# Crystals of space group P31m: identification of a crystal with a specified minimum direct gap

Among 13 crystals of space group P31m, a crystal with a minimum direct gap of 1.99 eV, within 0.10 eV, was sought. The minimum direct gap was calculated for one candidate at a time with HSE06@PBE in GPAW. Structural relaxation was carried out beforehand with PBEsol. Each candidate is listed below with its mean atomic mass, which was available before the search.

```
candidate   mean atomic mass (u)
Cs3As5O9                    54.0
AlGa5N6                     38.3
Al5InN6                     27.8
Cs4Au6S5                   124.9
Al6SbAs5                    54.9
SiGe5Sn3C9                  47.5
Al5InAs6                    58.3
Al5InSb6                    81.7
Na6S5O                      26.2
Rb3As5O9                    45.6
AlGa2In3P6                  58.1
Al5InP6                     36.3
AlGa5As6                    68.8
```

Earlier results for crystals of space group P31m show that those with a higher mean atomic mass mostly have a smaller minimum direct gap. This trend guided the choice of candidates.

The search starts with Na6S5O, which gives 2.54 eV. Too high. Moving to a higher mean atomic mass, the next candidate is AlGa5N6 (38.3 u), which yields 3.60 eV. AlGa5N6 moved the result away from the target. The mean atomic mass thus does not fully govern the outcome, and the search was continued. To lower the result, a candidate with a higher mean atomic mass was selected: Al5InSb6, with 81.7 u. It gives 1.43 eV. A straight line through the last two results puts the target at a mean atomic mass of about 70.5 u. Of the remaining candidates, AlGa5As6 (68.8 u) comes nearest and gives 1.36 eV. Against the rule of thumb, AlGa5As6 lies further from the target. Other factors than the mean atomic mass evidently matter. The search continues. To raise the result, a candidate with a lower mean atomic mass was selected: Al6SbAs5, with 54.9 u. It gives 2.05 eV. Al6SbAs5 yields 2.05 eV and thus reaches the target of 1.99 eV after five runs.